The task is to find, among 13 crystals of four elements, a crystal with an elastic constant C33 of 493 GPa, within 20 GPa. Each candidate is calculated in turn with PET-OMAD-S+D3(BJ) in UPET. From earlier calculations we already know the formation energy of each candidate:

```
candidate   structure  formation energy (eV/atom)
YScAl2N4         R-3m                       −1.65
YScGaN3          P3m1                       −1.44
Mg4Si3SnN8       P3m1                       −0.90
CsRbSn2Cl6     P4/mmm                       −1.54
Cd6TeSe3S2       P3m1                       −0.49
YSc2InN4         P4mm                       −1.55
Mg6TeSe3S2       P3m1                       −1.19
W2Mo2TeS7        P3m1                       −0.93
ScAl2GaN4        R-3m                       −1.34
Sb2TeSeS          R3m                       −0.20
WMoTe2S2        P-6m2                       −0.51
Y2Al3GaN6        P3m1                       −1.27
ZnCd2HgS4        P3m1                       −0.58
```

Earlier results for crystals of four elements show that those with a higher formation energy mostly have a lower elastic constant C33. We use this to guide the choice.

The first candidate is ScAl2GaN4, with an elastic constant C33 of 547 GPa.

We need to come down, so we try a higher formation energy: Mg6TeSe3S2 at −1.19 eV/atom, which gives 74 GPa.

A linear estimate from the last two results points to a formation energy near −1.32 eV/atom. Among those left, Y2Al3GaN6 is closest with −1.27 eV/atom, and its result is 483 GPa.

That lies close enough to 493 GPa, so this is the crystal the search was meant to find.